Screening crystals of three elements by density

The question was which of 12 crystals of three elements has a density of 2.87 g/cm³, within 0.40 g/cm³. The density had to be calculated with PBEsol in the unnamed code for one candidate at a time. The table below lists the mean atomic mass of each candidate, which was known beforehand:

| candidate | mean atomic mass (u) |
|---|---|
| TiPtMo2 (P4_2/mmc) | 108.7 |
| TaWMo (Fmm2) | 153.6 |
| Na4HgSb2 (R-3m) | 76.6 |
| MgCO3 (R-3c) | 16.9 |
| Co3Ni3Ir (R3m) | 77.9 |
| BeInN (Cmce) | 45.9 |
| ScB3N4 (P-43m) | 16.7 |
| TaVN2 (Imm2) | 65.0 |
| Ga2In5N7 (R3m) | 58.0 |
| ZrTi3N4 (Cmmm) | 36.4 |
| Ni3Sn2Sb (P6/mmm) | 89.2 |
| Pt4SiGe3 (Pm) | 128.3 |

Earlier results for crystals of three elements show that those with a higher mean atomic mass mostly have a higher density. I used this to guide the choice of candidates. The first calculation, for Ga2In5N7, gave 6.73 g/cm³. This value is too high. A lower mean atomic mass was called for, so I chose MgCO3, at 16.9 u, which gave 3.01 g/cm³. That result identifies the crystal I was looking for, and no further candidates were examined.